**Search over biaxial strain in its plane for a target mean nearest-neighbour distance in Mo4TeSeS6 (single layer)**

Which biaxial strain in its plane gives Mo4TeSeS6 (single layer) a mean nearest-neighbour distance of 2.404 Å, within 0.003 Å? Runs with Stillinger-Weber in LAMMPS 22 Jul 2025 are used to find it. Runs are available only at -1.5, 0, +1.5 and +3 %.

Starting at 0 %, the calculation gives 2.420 Å. So far the result is too high. Because stretching a crystal usually moves its atoms apart, the search moved to −1.5 %. That run gave 2.403 Å. No further runs are needed. The tolerance is met. Interpolation between the runs puts an exact 2.404 Å at about −1.41 %.